The mean nearest-neighbour distance of crystals that contain tellurium: looking for a match

Which of 13 crystals that contain tellurium has a mean nearest-neighbour distance of 2.6432 Å, within 0.0090 Å? The mean nearest-neighbour distance is calculated with WC in SIESTA 5.4.2, one candidate at a time.

For each candidate, the mean atomic mass is available in advance, as shown here.

| candidate | mean atomic mass (u) |
|---|---|
| MgZn5Te3Se3 (P3m1) | 80.9 |
| MgNi2Te3 (P6_322) | 87.4 |
| BaNiTeS (Pmm2) | 88.9 |
| Mg5Cd3Te8 (P222) | 92.5 |
| Pb3Te2S (P-3m1) | 151.5 |
| GeSb2Te2Se2 (Imm2) | 104.2 |
| NaGa2AgTe4 (I-4) | 97.6 |
| GeBi2Te2Se2 (Imm2) | 129.1 |
| TaWTe3Se (Pm) | 137.8 |
| MgZnTeSe (Pmm2) | 74.1 |
| Sc2Ge2Te3S2 (Cm) | 75.8 |
| MgTe (zinc blende) | 76.0 |
| ZnHg2TeSe2 (Immm) | 125.4 |

The choice of candidates is guided by a trend seen in earlier results for crystals that contain tellurium, in which a higher mean atomic mass is mostly accompanied by a larger mean nearest-neighbour distance. The first calculation, for MgNi2Te3, yields 2.7146 Å. The last result lies above the target, which points to a crystal with a lower mean atomic mass. Sc2Ge2Te3S2, at 75.8 u, produces 2.6595 Å. Linear estimation gives a mean atomic mass of about 72.4 u for the target. Among the candidates left, MgZnTeSe lies nearest at 74.1 u, and its result is 2.5763 Å. After three runs, the search closes without a match. Taken together with the rule that guided it, the results point to a crystal whose mean atomic mass lies between 74.1 u and 75.8 u, yet none of the remaining candidates falls in that range. The nearest result was that of Sc2Ge2Te3S2, at 2.6595 Å.